Calculations with r2SCAN in the unnamed code are performed on one candidate at a time to find which of 14 crystals of space group P3m1 that contain ruthenium has a formation energy of −0.35 eV/atom, within 0.03 eV/atom. Each candidate's mean atomic mass, already known, is given in the table below.

| candidate | mean atomic mass (u) |
|---|---|
| Ni2Ir3Ru | 132.52 |
| Al3CoNiRu | 49.94 |
| NiRhRu2 | 90.94 |
| ZrHfRuN3 | 68.80 |
| NiIrRu2 | 113.26 |
| AgIrRuMo | 124.28 |
| CoNiRuSi6 | 43.02 |
| RuMoSiC | 59.28 |
| Al6CoNiRu | 42.29 |
| AgRhRu2 | 103.23 |
| TiAgIrRu | 112.26 |
| HfRuN | 97.86 |
| FeCoRuGe | 72.12 |
| TiRuMo2N4 | 49.61 |

Earlier results for crystals of space group P3m1 that contain ruthenium show that those with a higher mean atomic mass mostly have a higher formation energy. This trend was used to guide the choice of candidates.

1. The first candidate is NiIrRu2, for which a formation energy of 0.04 eV/atom is obtained.
2. To lower the result, a crystal with a lower mean atomic mass is selected: NiRhRu2 (90.94 u). Its calculation yields 0.06 eV/atom.
3. For NiRhRu2, the result departs from the target rather than approaching it, which shows that the mean atomic mass does not fully determine the outcome. The search proceeds. To lower the result, a crystal with a lower mean atomic mass is selected: RuMoSiC (59.28 u). Its calculation yields 0.03 eV/atom.
4. The result lies above the target. Accordingly, Al6CoNiRu, whose mean atomic mass of 42.29 u is lower, is calculated next and gives −0.33 eV/atom.

This crystal is therefore the one that was sought, and the search was concluded after four runs.